Which of 14 crystals of space group Cmmm has a bulk modulus of 281.8 GPa, within 10.0 GPa? We calculate the bulk modulus for one candidate at a time, with PET-OMAD-S in UPET.

The table below shows the volume per atom for each candidate, taken from earlier calculations.

| candidate | volume per atom (Å³) |
|---|---|
| TaW3Si8 | 13.6 |
| W3MoSi8 | 13.4 |
| ZrTiN | 13.8 |
| Zr4C3O | 12.5 |
| HfNb7N8 | 10.6 |
| TiNb7N8 | 10.4 |
| ZrNb7N8 | 10.6 |
| Hf4C3N | 12.0 |
| Li5Mg3 | 19.9 |
| Zr2Hf2CN3 | 11.8 |
| BaLaAl8 | 21.7 |
| NbMo3 | 15.8 |
| SrCaPd4P4 | 16.7 |
| TaWO4 | 11.3 |

For crystals of space group Cmmm, earlier results link the two properties: when the volume per atom is larger, the bulk modulus is mostly lower. We choose candidates with this in mind. Candidate one is BaLaAl8. The calculation gives 57.1 GPa. Too low. Zr4C3O has a smaller volume per atom, 12.5 Å³. Its result is 208.4 GPa. The result lies below the target. The next candidate needs a smaller volume per atom. We take HfNb7N8 (10.6 Å³) and get 297.3 GPa. This is too high. So we pick a crystal with a larger volume per atom: TaWO4, with 11.3 Å³. It gives 276.6 GPa. So this crystal is the one we want. The search ends.